The aim is to identify, among 13 crystals of space group Fm-3m, a crystal whose density of states near the Fermi level is 0.82 states/eV per atom to within 0.03 states/eV per atom. Candidates are calculated one after another with PBE using SIESTA. All calculations start from structures previously relaxed with PBEsol.

The mean atomic mass of each candidate is already known and is listed below.

```
candidate   mean atomic mass (u)
BaSrV2O6                    42.3
Sr2CoWO6                    51.4
Sr2FeSeO6                   40.6
BaSrCr2O6                   42.5
Cd2MoSiO6                   44.5
Fe3Sn                       71.6
Ba2NiMoSe6                  90.3
GaPt7                      179.4
La2TiMnO6                   47.7
Ba2FeWO6                    61.0
BaSrMo2O6                   51.3
BaSrW2O6                    68.9
K2MnAuF6                    44.4
```

For crystals of space group Fm-3m, earlier results indicate that mean atomic mass and density of states near the Fermi level mostly rise together. Candidates with a higher mean atomic mass are therefore expected to have a higher density of states near the Fermi level. Calculated first, BaSrMo2O6 has a density of states near the Fermi level of 0.35 states/eV per atom. Too low, so the search moves to a higher mean atomic mass. Ba2NiMoSe6, with 90.3 u, gives 0.83 states/eV per atom. This value lies within the tolerance, which identifies the crystal sought. The search stops after two runs.